# Screening crystals that contain lanthanum for a wanted value of formation energy

Question: which of these 13 crystals that contain lanthanum reaches a formation energy of -2.0188 eV/atom, within 0.1000 eV/atom? I answer it by calculating candidates one by one with PBEsol in VASP 6.6.1. Earlier calculations give the volume per atom of each candidate, as listed below.

```
candidate    structure  volume per atom (Å³)
LaCdCuPd         F-43m                  20.1
LaAlFe2O6           R3                  10.8
LaAl2SbO6          R32                  10.6
La2NiSnO6       P4/mmm                  12.4
KLaHfTiO6         Pmm2                  12.8
LaCuSeO         P4/nmm                  17.4
LaMg2PO2        I4/mmm                  16.3
LaAlO3           P-3m1                  12.5
La4ZrSi2O12        R-3                  11.6
LaZnAgAs2         P3m1                  22.0
LaNbSn2O6        Fm-3m                  15.6
LaYCu2Sb4         P4mm                  23.0
LaGa2           P6/mmm                  23.1
```

I choose using a trend from earlier results for crystals that contain lanthanum: where the volume per atom is larger, the formation energy is mostly higher as well.

For LaAlFe2O6, my first candidate, I obtain -2.2622 eV/atom. Since that falls short, I pick La4ZrSi2O12, with the larger volume per atom of 11.6 Å³. Its result is -3.3373 eV/atom. This is against the rule of thumb: La4ZrSi2O12 lies further from the target. Other factors besides the volume per atom matter, so I keep searching. Since that falls short, I pick LaCuSeO, with the larger volume per atom of 17.4 Å³. Its result is -2.0746 eV/atom. This is the crystal I was looking for, found after three runs.